The hunt for a set median optical transition energy among crystals of space group I4/mmm

Calculations with r2SCAN in VASP 6.6.1 are made one candidate at a time, to find which of 10 crystals of space group I4/mmm has a median optical transition energy of 7.061 eV, within 0.300 eV. Each candidate's band gap has been calculated before, and the values are listed below.

| candidate | band gap (eV) |
|---|---|
| Ba3PdO4 | 2.411 |
| Ta2PbBi2O9 | 2.231 |
| MgPb2SeS2 | 1.374 |
| Ba3In2O6 | 1.348 |
| Ba2SnO4 | 3.422 |
| MgGe2SeS2 | 0.672 |
| Ti3Bi4O12 | 2.003 |
| MgSn2SeS2 | 0.653 |
| Ca2GeO4 | 3.922 |
| Pb3Te2Se | 0.735 |

A useful pattern holds for crystals of space group I4/mmm in earlier results: a larger band gap mostly comes with a higher median optical transition energy.

To begin, MgPb2SeS2 is calculated. Its median optical transition energy is 3.861 eV. To bring the value up, a crystal with a larger band gap is chosen: Ba3PdO4, at 2.411 eV. It gives 6.719 eV. Below the target, then. Next in line is Ba2SnO4, chosen for its larger band gap of 3.422 eV, and it gives 9.010 eV. After three runs, the search ends without a match. Judging by the results so far and the rule that steered the search, the crystal being sought should have a band gap between 2.411 eV and 3.422 eV, yet none of the untried candidates falls in that range. The nearest result came from Ba3PdO4, at 6.719 eV.